Finding a suitable density of states near the Fermi level among crystals of space group P3m1

The aim is to find, among 10 crystals of space group P3m1, a crystal whose density of states near the Fermi level is 0.9 states/eV per atom to within 0.1 states/eV per atom. Candidates were calculated one after another using PBEsol in CP2K 2026.2. Before these calculations, all structures were relaxed with r2SCAN. The following table gives the previously known mean atomic mass for every candidate.

| candidate | mean atomic mass (u) |
|---|---|
| Ru3Mo2 | 99 |
| Al4Ni2Ru2Mo | 58 |
| ZrW2MoN4 | 76 |
| HfMo2SiC4 | 56 |
| ZrTiVN3 | 39 |
| TiTaNb2N4 | 59 |
| TaNbWC3 | 82 |
| V3Al2WC2 | 52 |
| Re7W3 | 185 |
| CoNi2Ir3Si3 | 93 |

The selection is guided by earlier results for crystals of space group P3m1: in these, a higher mean atomic mass mostly goes with a higher density of states near the Fermi level.

1. The value obtained for V3Al2WC2, the starting candidate, is 0.5 states/eV per atom.
2. The value lies below the target. CoNi2Ir3Si3, whose mean atomic mass is higher at 93 u, is therefore calculated next and gives 0.6 states/eV per atom.
3. As the result falls short of the target, the search moves to a higher mean atomic mass. The next candidate, Re7W3 (185 u), yields 0.9 states/eV per atom.

Since the value is within the tolerance, this crystal is identified as the one sought, and no further candidates need to be examined.